### Worked example: choosing among crystals of space group P4/mmm by Fermi velocity

The task is to pick from 11 crystals of space group P4/mmm the one whose Fermi velocity comes within 0.2 ×10⁵ m/s of 2.9 ×10⁵ m/s. Calculations with WC in Elk are run for one candidate at a time. Before these calculations, the structures were relaxed with r2SCAN, a different method.

For each candidate we already know the mean atomic mass, as shown in the following table.

\begin{tabular}{lr}
\hline
candidate & mean atomic mass (u) \\
\hline
Ti2GaMo & 65.4 \\
TaRh & 141.9 \\
LaInN2 & 70.4 \\
Ti2CuMo & 63.8 \\
Ga2TeS & 74.8 \\
TaPd & 143.7 \\
CaPbBi2 & 166.3 \\
TaNbC2 & 74.5 \\
HfW & 181.2 \\
Ti2NiMo & 62.6 \\
TaPt & 188.0 \\
\hline
\end{tabular}

The search is guided by a trend seen in earlier results for crystals of space group P4/mmm. In these, the ones with a higher mean atomic mass mostly have a higher Fermi velocity as well. For TaNbC2, our first candidate, the result is 8.5 ×10⁵ m/s. This is too high, so we turn to a crystal with a lower mean atomic mass: Ti2NiMo, whose mean atomic mass is 62.6 u. It gives 2.9 ×10⁵ m/s. This crystal is therefore the one we were looking for.